The question addressed here is at which strain along [0001] under uniaxial stress the maximum zone-centre phonon frequency without LO shift of La2O3 (P-3m1) reaches 420.21 cm⁻¹, within 0.60 cm⁻¹, and it is answered by PBE calculations in VASP. Calculations are available only at -2, -1, 0, +1 and +2 %, so the answer can be given only in terms of these settings.

At 0 %, the initial run produces 426.64 cm⁻¹. This is too high, and a single run does not show in which direction the setting should move, so a second run is made at −1 %, giving 429.23 cm⁻¹. From a straight line through the last two results, the target should be reached at about +2.5 %, and the run at the nearest available setting, +2 %, yields 420.48 cm⁻¹. No further calculation is required, as this result already lies within the tolerance.

The complete sequence of runs set out above is given in the table below, from the first calculation to the last.

```
strain (%)  max. phonon at Γ, no LO shift (cm⁻¹)
0                                         426.64
−1                                        429.23
2                                         420.48
```